### Searching crystals that contain oxygen for a target density

The search covers 10 crystals that contain oxygen. The goal is a density of 6.72 g/cm³, within 0.20 g/cm³. Each candidate is calculated in turn with MACE-MPA-0 in MACE.

The mean atomic mass of each candidate is already known:

\begin{tabular}{lr}
\hline
candidate & mean atomic mass (u) \\
\hline
Mg2ZnCdO4 (C2/m) & 36.3 \\
Zr2SnPb3O9 (Cmmm) & 71.1 \\
Na6IClO2 (P4/mmm) & 33.2 \\
ScGaCu2O4 (C2/m) & 38.2 \\
KInSO (Pmm2) & 50.5 \\
CdSnO3 (R-3) & 55.8 \\
Y2GeO4 (I4/mmm) & 44.9 \\
LuGaO3 (R3c) & 58.5 \\
AlBiO3 (R32) & 56.8 \\
Ba2LaTaO6 (R-3) & 69.1 \\
\hline
\end{tabular}

Earlier results on crystals that contain oxygen give a trend. Where the mean atomic mass is higher, the density is mostly higher. The choice of candidate follows it.

First comes Na6IClO2, with a density of 2.67 g/cm³.

The value is too low. So the next pick is LuGaO3, whose mean atomic mass is higher, at 58.5 u. It gives 8.39 g/cm³.

A straight line through the last two results puts the target at a mean atomic mass of about 51.1 u. Of the candidates left, KInSO is closest, at 50.5 u. It gives 3.39 g/cm³.

A straight line through the last two results reaches the target at a mean atomic mass near 55.8 u. The closest candidate still left is CdSnO3 (55.8 u), which gives 6.85 g/cm³.

Its value meets the target of 6.72 g/cm³. This is the crystal that was looked for.